Finding the right share of Pt replaced by Ru for a target bulk modulus in Pt (fcc)

For Pt (fcc), I searched for the share of Pt replaced by Ru that sets its bulk modulus to 271.2 GPa, within 3.0 GPa, using PET-OMAD-S in UPET 0.3.1. The settings available to me were limited to 0, 25, 50, 75 and 100 %.

I started at 25 % and got 279.2 GPa.

The value is above the target. With only one point I cannot yet tell the direction, so my second run is at 50 %, giving 301.4 GPa.

That step went the wrong way, so I tried 0 %, on the other side. It gives 263.6 GPa.

No available setting meets the target of 271.2 GPa within the tolerance. It sits between the results for 0 % and 25 %, which are neighbours, and the nearer one is 0 % at 263.6 GPa. Interpolating linearly between the two puts the target at about 12 %.